Finding the share of Ir replaced by Ni that gives Ir (fcc) a target lattice parameter a

We want the lattice parameter a of Ir (fcc) to come to 3.56 Å, give or take 0.02 Å, and we look for the share of Ir replaced by Ni that does this. Each run is a SevenNet-l3i5 calculation in SevenNet 0.13.0. Keep in mind that runs are possible only at 0, 25, 75 and 100 %.

We start at 75 % and obtain 3.60 Å.
The value is above the target, but one run does not show the direction. So we try 100 %, which gives 3.51 Å.
Here the search ends without a match. The results for 75 % and 100 % lie on either side of 3.56 Å, and both are outside the tolerance. The better of the two is 75 %, at 3.60 Å. Linear interpolation puts the target at about 86 %.